## The density of MnZnTe2 (Cm) as a function of biaxial strain in the (010) plane

We search for the biaxial strain in the (010) plane that brings the density of MnZnTe2 (Cm) to 5.103 g/cm³ within 0.007 g/cm³, using PBE in GPAW. Runs are available at -0.75, 0, +0.75 and +1.5 % and at no other setting.

At 0 %, the first calculation yields 5.196 g/cm³. The value so far is too high. Since stretching a crystal usually lowers its density, the search moves to +1.5 %, which gives 5.106 g/cm³. The setting +1.5 % gives 5.106 g/cm³ and so meets the target. We stop after two runs.